# Control of the lattice parameter a of Sb (R-3m) by the share of Sb replaced by As

Calculations with PBE in VASP locate the share of Sb replaced by As at which the lattice parameter a of Sb (R-3m) comes to 4.027 Å, accepting a deviation of 0.030 Å. We compute this quantity only at 0, 37.5, 62.5, 75 and 100 %.

We start at 75 % and obtain 3.957 Å. The value falls short of the target. Since one run does not reveal the direction, we calculate a second point at 62.5 % and obtain 4.033 Å. This run satisfies the tolerance and completes the search. By interpolation between the runs, the exact target of 4.027 Å corresponds to about 63.5 %.